## Search over pressure for a target lattice parameter a in H10C14SNO (P2_1/c)

This entry records the search for the pressure at which the lattice parameter a of H10C14SNO (P2_1/c) reaches 5.517 Å, within 0.009 Å. Each run is an r2SCAN+D3(BJ) calculation performed in the unnamed code. Calculations are available only at the following settings: 0, 1, 1.5 and 2 GPa.

A first calculation at 1.5 GPa returns 5.366 Å. So far the result is too low. It is known that pressure usually shortens the lattice parameters. The search therefore moves to 1 GPa, which yields 5.405 Å. Linear estimation from the two latest results suggests a setting of about -0.44 GPa. The nearest one available, 0 GPa, returns 5.511 Å. This is close enough to the target of 5.517 Å to satisfy the tolerance. The search therefore ends, having required three runs.